So we have 10 crystals of space group Immm to pick from. Target band gap: 3.9 eV, tolerance 0.1 eV. Calculations are r2SCAN in the unnamed code, one crystal at a time. Each candidate has a known formation energy from earlier calculations. They are listed below.

| candidate | formation energy (eV/atom) |
|---|---|
| Zr2GeO6 | -2.7407 |
| HfSi3O8 | -2.9193 |
| Si3SnO8 | -2.4978 |
| Zr2HfO6 | -3.7008 |
| HfSn3O8 | -2.3262 |
| HfGe3O8 | -2.2220 |
| KNaBi8I2O12 | -1.1686 |
| Ta6VC7 | -0.7054 |
| Li2Ag2SO | -0.9295 |
| Li2PdSe2 | -0.9052 |

Here is a useful trend. Among crystals of space group Immm, when the formation energy is higher, the band gap is mostly smaller. Earlier results show this. We follow it.

The first run is Ta6VC7, and it gives 0.0 eV.

That's below the target. We go for a lower formation energy: Zr2HfO6, with -3.7008 eV/atom. Result: 3.9 eV.

Good. This is the crystal we wanted.